We look for the share of Bi replaced by Sb at which AlWBi (I4mm) has a density of 10.56 g/cm³. A deviation of up to 0.08 g/cm³ is accepted. Each run is a PBE calculation with VASP 6.6.1. Only the settings 0, 25, 50, 75 and 100 % are available for runs.

We start at 75 %. The result is 11.04 g/cm³. The result lies above the target. A second run at 100 % should show the direction. It gives 10.57 g/cm³. That is within the tolerance of the target. The search ends here.